**Screening of crystals of space group P1 that contain oxygen for a specified mean nearest-neighbour distance**

Which of the 8 crystals of space group P1 that contain oxygen has a mean nearest-neighbour distance of 1.88 Å, within 0.01 Å? To answer this, candidates were calculated one after another with LDA in SIESTA 5.4.2. The following table gives the known mean atomic mass of each candidate.

```
candidate   mean atomic mass (u)
Sc2TaNbO8                  40.98
SnPb2O4                    85.30
Al3GaPb2O8                 49.50
Nb2SbAsO8                  42.54
AlGa6InO12                 37.61
NbWMo2O8                   49.72
V2SbAsO8                   35.55
Ta2SbAsO8                  57.21
```

Among crystals of space group P1 that contain oxygen, earlier results show that a higher mean atomic mass generally goes with a larger mean nearest-neighbour distance. This trend guided the choice of candidates.

The search started with Sc2TaNbO8, yielding 1.98 Å.

To lower the value, a candidate with a lower mean atomic mass was selected. V2SbAsO8, with 35.55 u, gave 1.81 Å.

Fitting a straight line to the last two results suggests a mean atomic mass of roughly 37.79 u. AlGa6InO12, at 37.61 u, is the closest of the candidates left and gave 1.86 Å.

The search was therefore concluded without a match. The results, taken together with the guiding rule, place the mean atomic mass of the sought crystal between 37.61 u and 40.98 u, whereas no remaining candidate lies in that interval. Of the crystals examined, AlGa6InO12 came nearest, with 1.86 Å.